Search for the pressure at which Ca4CI4 (I4/mmm) reaches a given volume per atom

The search looks for the pressure that brings the volume per atom of Ca4CI4 (I4/mmm) to 29.868 Å³ within 0.100 Å³, using r2SCAN calculations in GPAW. Only the settings 0, 1.5, 3 and 4.5 GPa are available for runs.

Starting at 4.5 GPa, the result is 27.015 Å³. So far the value is too low. Given that pressure lowers the volume per atom, 3 GPa is run next and produces 27.803 Å³. The last two runs give a linear estimate of about -0.9 GPa, so the next run is at 0 GPa, the nearest available setting. It gives 29.829 Å³. The result lies within the tolerance of the target, and the search stops after three runs.